For Ti2AlO5 (Cmcm), the thickness of a film with (001) faces is sought at which the mean nearest-neighbour distance comes to 1.844 Å within 0.003 Å. The runs use r2SCAN in the unnamed code. Calculations are available only at the following settings: 4.8, 9.7, 14.5 and 19.3 Å.

The run at 19.3 Å comes first and gives 1.864 Å.

A value that is too high at an extreme setting leaves one direction open. The search moves to 14.5 Å, which gives 1.857 Å.

Moving further in the same direction, the run at 4.8 Å gives 1.811 Å.

The target lies between the results at 4.8 Å and 14.5 Å, so the next run is at 9.7 Å. It gives 1.844 Å.

This is within the tolerance, which ends the search after four runs.